**Adjusting biaxial strain in the (100) plane to reach a chosen band gap in Mo4Se7S (Cm)**

This workflow looks for the biaxial strain in the (100) plane that brings the band gap of Mo4Se7S (Cm) to 0.684 eV, allowing a deviation of 0.006 eV, and answers the question with PBE+D3(BJ) calculations in VASP. The available settings are 0, +0.8, +1.6 and +2.4 %, and runs at any other setting are not possible.

At 0 %, the starting point, the result is 0.709 eV. With the starting setting at the edge of what is available and its result above the target, the search can only proceed in one direction. It moves to +1.6 %, where the calculation returns 0.656 eV. The linear estimate from the last two runs is about +0.75 %. Taking the nearest available setting, +0.8 %, the calculation gives 0.685 eV. The value is close enough to the target, and the workflow ends the search at this point.